Aim of these runs: find the pressure at which the lattice parameter a of AlGaPN (R3m) comes to 3.46 Å within 0.01 Å. Method: PET-MAD-S 1.6, program: UPET. I can only run the calculations at 0, 2.5, 5 and 10 GPa.

At 10 GPa the first run gives 3.40 Å.

The value so far is too low. Since pressure usually shortens the lattice parameters, I moved to 5 GPa, which gives 3.46 Å. This is close enough to 3.46 Å, and the search ends.